This section traces a search for the biaxial strain in the (11-20) plane at which the density of IrTe2 (CdI2 type) equals 9.62 g/cm³, within 0.02 g/cm³, based on rev-vdW-DF2 calculations performed in CP2K 2026.2. Calculations are available only at the following settings: -1.5, -0.75, 0, +0.75 and +1.5 %.

At +0.75 %, the initial run returns 9.54 g/cm³.

The current value is too low, and the physics offers a clear guide here: stretching a crystal usually lowers its density. Following this, the search turns to −0.75 %, where the value is 9.72 g/cm³.

The last two runs, joined by a straight line, point to roughly +0.08 %. At 0 %, the closest setting available, the value is 9.63 g/cm³.

That result is close enough to the target, so no further runs are needed. In total the search took three runs.